Adjustment of pressure to obtain a prescribed lattice parameter a for AgW (CsCl type)

For AgW (CsCl type), the pressure is varied until the lattice parameter a comes within 0.002 Å of 3.204 Å, with each setting calculated in GPAW 26.7.0 at the PBE level. No setting other than 0, 2, 4 and 8 GPa can be used in a run.

At 0 GPa, a value of 3.214 Å is obtained in the first run. The value obtained so far is too high. Since pressure usually shortens the lattice parameters, the next run is made with 2 GPa, which gives 3.203 Å. This result is accepted as within the tolerance, and the search is concluded.